The biaxial strain in the (0001) plane is varied until the calculated density of YGa2InO6 (P-3m1) comes within 0.020 g/cm³ of 6.162 g/cm³. All runs use PET-OMAD-S in UPET. The setting can take only the values -3, -1.5, 0, +1.5 and +3 %, and no others are available for calculation.

The first run, at +3 %, gives 5.956 g/cm³. At this stage the result was too low. It is known that stretching a crystal usually lowers its density. Accordingly, the search moved to 0 %, where the calculated value was 6.110 g/cm³.

A straight line through the last two runs reaches the target at about -1.0 %. The nearest available setting, -1.5 %, gives 6.197 g/cm³. The search ended without a matching setting. The results for -1.5 % and 0 %, adjacent among the available settings, bracket the target of 6.162 g/cm³, yet both lie outside the tolerance. The nearest result, 6.197 g/cm³, belongs to -1.5 %, and a straight line between the two results reaches the target at approximately -0.9 %.